Using MACE 0.3.16 with MACE-MPA-0, runs at several values of the share of Nb replaced by Bi are made until the lattice parameter a of NbN (WC type) is within 0.004 Å of 3.035 Å. Runs are available only at the following settings: 0, 5.56, 12.5 and 25 %.

The search starts at 0 %, which gives 2.958 Å. Since the first value, taken at one end of the available settings, was too low, the remaining candidates all lie on a single side. Next comes 5.56 %, and it gives 2.975 Å. A straight line through the last two runs reaches the target at about 25.2 %. The nearest available setting is 25 %, which gives 3.033 Å. That falls within the tolerance, which completes the search in three runs.